The aim is a mean nearest-neighbour distance of 2.2397 Å for Hf5NbN6 (C2/m), with a tolerance of 0.0007 Å. The required strain along [100] under uniaxial stress is located by a series of MACE-MPA-0 calculations in MACE 0.3.16. The settings considered here are restricted to -2, -1, 0, +1 and +2 %.

At +1 %, a value of 2.2377 Å is obtained. It is known that stretching a crystal usually moves its atoms apart. With the current value too low, the calculation was therefore repeated at +2 %, which yielded 2.2395 Å. The result is therefore sufficiently close to the target of 2.2397 Å, and no further runs were needed.